## Selecting crystals of three elements by band gap

For 10 crystals of three elements, the question is which one has a band gap of 1.088 eV within 0.090 eV. Runs use MS-B86bl with VASP 6.6.1, one crystal at a time. All crystal structures are those relaxed with r2SCAN+D3(BJ) before the present runs.

The candidates and their mean atomic masses, known in advance:

```
candidate  structure  mean atomic mass (u)
TiNbSe        P4/nmm                 73.25
GaSeBr7           Pc                 78.67
ZrTeSe2           Pm                 94.19
GaInO3        Cmc2_1                 46.51
GaInS3        Cmc2_1                 56.14
ZrTeS2            Pm                 70.74
Hf3TiTe8        R-3m                133.68
Zr2Te3Se       P-3m1                107.37
H2Se6C7          P-1                 37.33
Te6H2C7          P-1                 56.78
```

Within crystals of three elements, earlier data link a higher mean atomic mass with a smaller band gap in most cases. This guides the choice, and the rule is not applied beyond crystals of three elements.

ZrTeSe2 comes first and gives 0.000 eV. The result falls short of the target. Next is Te6H2C7, whose mean atomic mass is lower at 56.78 u, and it gives 0.403 eV. Too low: the search moves to a lower mean atomic mass, choosing H2Se6C7 (37.33 u). The result is 1.140 eV. With this result the crystal meets the target of 1.088 eV, after three runs in all.